The question is which strain along [010] under uniaxial stress brings the density of states near the Fermi level of Ti3MoSi4 (Pm) to 0.63 states/eV per atom, within 0.01 states/eV per atom. Calculations with PBEsol in FLEUR answer it. These calculations start from structures relaxed with PBE. Runs are possible only at 0, +1, +2 and +3 %.

At 0 %, the first result is 0.60 states/eV per atom.

The first setting lay at the edge of the range. The resulting value was too low. The search could only continue in one direction. It continued with +2 %. The value there is 0.67 states/eV per atom.

The linear estimate from the last two runs is about +0.9 %. The closest setting on offer is +1 %. The result is 0.63 states/eV per atom.

This is close enough to 0.63 states/eV per atom. The search is complete.

Below is the full list of runs, from first to last.

```
strain (%)  DOS within 0.2 eV of the Fermi level (states/eV per atom)
0                                                                0.60
2                                                                0.67
1                                                                0.63
```